For RbBr (rock salt), the biaxial strain in the (001) plane was sought at which the volume per atom equalled 40.633 Å³ to within 0.100 Å³. The runs used PBEsol in GPAW. The set of settings at which runs could be made was restricted to -1.6, -0.8, 0, +0.8 and +1.6 %.

The search began at 0 %, which gave 40.048 Å³. The current value was too low, and stretching a crystal usually gives it more volume. Accordingly, +1.6 % was chosen as the next setting. Its run gave 41.181 Å³. A straight line through the last two runs reached the target at about +0.83 %. The nearest setting available was +0.8 %, which gave 40.612 Å³. With the result within the tolerance around the target of 40.633 Å³, the search was complete after three runs.